Which of 9 oxygen vacancies in crystals that contain oxygen has a defect formation energy of 3.66 eV, to within 0.07 eV? The defect formation energy is calculated with PBE+D3(BJ) in CP2K, one candidate at a time.

Each candidate has a known maximum shift of a host atom from earlier calculations. They are as follows.

```
candidate  crystal structure                                                                              defect  max. shift of a host atom (Å)
SiGe3O8                   C2                                           O vacancy (site 4 of 4), cell of 23 atoms                          0.427
CuAuO                   Cmme                                                         O vacancy, cell of 23 atoms                          0.432
SiO2                    Pbcn                                                         O vacancy, cell of 23 atoms                          0.089
GeSnO4                  Cmmm                                 O vacancy (next to 1 Ge and 2 Sn), cell of 23 atoms                          0.208
SiGeO4                C222_1                                           O vacancy (site 2 of 2), cell of 23 atoms                          0.440
LiHO                       –                                                  O vacancy, sheet, cell of 23 atoms                          1.080
In2CdO4               spinel                                                         O vacancy, cell of 27 atoms                          0.332
RbKSn2O3                R-3m                 O vacancy, +1% biaxial strain in the (0001) plane, cell of 27 atoms                          0.317
Li2CdSiO4               C2/m  O vacancy (5-fold site), −2.4% biaxial strain in the (001) plane, cell of 23 atoms                          0.792
```

Earlier results suggest a rule for oxygen vacancies in crystals that contain oxygen. Those with a larger maximum shift of a host atom mostly show a higher defect formation energy, and the next candidate is picked accordingly.

First candidate: the O vacancy in LiHO. It gives 4.13 eV.

Above the target, so the search moves to a smaller maximum shift of a host atom. The O vacancy in Li2CdSiO4, with 0.792 Å, gives 5.34 eV.

The result for the O vacancy in Li2CdSiO4 moved away from the target, against the rule of thumb. So maximum shift of a host atom is not all that counts. The search continues. Since the value is too high, the O vacancy in SiGe3O8 is chosen for its smaller maximum shift of a host atom of 0.427 Å. Its result is 3.75 eV.

That is too high, so next comes a crystal with a smaller maximum shift of a host atom: the O vacancy in In2CdO4, at 0.332 Å. It gives 3.63 eV.

That settles it: the O vacancy in In2CdO4, with 3.63 eV, meets the target.